### On the biaxial strain in the (10-10) plane required for a given density in V2GaC (P6_3/mmc)

This page records a search for the biaxial strain in the (10-10) plane that brings the density of V2GaC (P6_3/mmc) to 6.578 g/cm³ (tolerance 0.020 g/cm³), using HSE06 as implemented in the unnamed plane-wave code. The setting may take the values -2.4, -1.2, 0, +1.2 and +2.4 % and no others.

The value obtained at +1.2 %, the starting point, is 6.463 g/cm³. So far the value is too low. It is known that stretching a crystal usually lowers its density. The search therefore continues with 0 %, and the result is 6.579 g/cm³. As this lies within the tolerance around the target value, 6.578 g/cm³, the search stops here after two runs.